The question is at which biaxial strain in the (10-10) plane the mean nearest-neighbour distance of ZnS (P6_3mc) comes to 2.3173 Å, within 0.0010 Å. It was answered by calculations with SevenNet-l3i5+D3(BJ) using SevenNet 0.13.0. Runs are restricted to the settings -1.5, -1, -0.5 and 0 %.

At 0 %, the first calculation yielded 2.3307 Å.

The result up to this point was too high. This, together with the fact that stretching a crystal usually moves its atoms apart, led to -0.5 % being calculated next, and 2.3251 Å was obtained.

According to a straight line through the two latest results, the target lies at about -1.20 %. At -1 %, the nearest possible setting, 2.3198 Å was obtained.

Continuing in the same direction, a run was made at -1.5 %, which yielded 2.3144 Å.

The search ended without a suitable setting. The target of 2.3173 Å lies between the results for the neighbouring settings -1.5 % and -1 %, but neither is within the tolerance. The closer of the two is -1 %, with 2.3198 Å, and a straight line between the two results reaches the target at about -1.23 %.